This section looks for the biaxial strain in the (001) plane that gives TiN (rock salt) a Fermi velocity of 7.08 ×10⁵ m/s, within 0.04 ×10⁵ m/s. All runs use LDA in CP2K. Calculations are available only at -3, -1.5, 0, +1.5 and +3 %.

Run 1 is at -3 % and gives 7.88 ×10⁵ m/s. A value that is too high came from the first run. That run used a setting at the end of the range. The remaining candidates all lie on one side. 0 % comes next. The result is 7.55 ×10⁵ m/s.

The straight line through the last two points gives +4.3 %. The nearest possible setting is +3 %. There the value is 7.11 ×10⁵ m/s. This is within the tolerance. The search ends here.